Locating the biaxial strain in the (001) plane at which Sc2GeTe2Se2 (I-4m2) attains a target volume per atom

This search seeks the biaxial strain in the (001) plane for which Sc2GeTe2Se2 (I-4m2) has a volume per atom of 26.28 Å³, with a tolerance of 0.08 Å³. Each run is an r2SCAN calculation performed in VASP. Calculations are available only at the following settings: -1.6, -0.8, 0, +0.8 and +1.6 %.

The search begins at 0 %, where the result is 26.60 Å³. So far the value is too high. It is known that stretching a crystal usually gives it more volume. The search therefore moves to -1.6 %, and the result is 25.85 Å³.

The last two results, joined by a straight line, point to about -0.68 %. Calculation at the nearest available setting, -0.8 %, returns 26.23 Å³. This agrees with the target of 26.28 Å³ within the tolerance, and the search ends after three runs.